The lattice parameter c of La2AlAs3 (P-6m2) as a function of pressure: work so far

For La2AlAs3 (P-6m2), the task is to tune the pressure until the lattice parameter c is 10.529 Å, within 0.003 Å. Each setting is calculated with PBEsol in GPAW 26.7.0. Only the settings 0, 0.5, 1, 1.5 and 2 GPa are available for runs.

At 0 GPa, the starting point, the result is 10.575 Å. Our current value was too high. Physics helps here: pressure usually shortens the lattice parameters. That fixes the side of the next setting, 0.5 GPa, and the run there gave 10.557 Å.

A linear estimate from the two most recent runs gives about 1.28 GPa. The nearest available setting is 1.5 GPa, which yields 10.523 Å. The target is now bracketed by 0.5 GPa and 1.5 GPa. A run at 1 GPa, in between, gives 10.539 Å. We stopped here with no setting inside the tolerance. The results for 1 GPa and 1.5 GPa, two neighbouring settings, lie on either side of 10.529 Å. The closest is 1.5 GPa with 10.523 Å, and a straight line between the two points reaches the target near 1.31 GPa.